At which biaxial strain in the (0001) plane does the density of HfAl2CdO6 (P-3m1) reach 6.631 g/cm³, within 0.020 g/cm³? We answer this with LDA calculations in GPAW. The calculations can be set up for the following settings and no others: -1.5, 0, +1.5 and +3 %.

At 0 %, the first calculation yields 6.733 g/cm³. It is known that stretching a crystal usually lowers its density. The value so far is too high, so the next run uses +1.5 %, with a result of 6.630 g/cm³. The value is close enough to the target, so the search ends after two runs. The exact value 6.631 g/cm³ would lie at about +1.49 %, interpolating between the runs.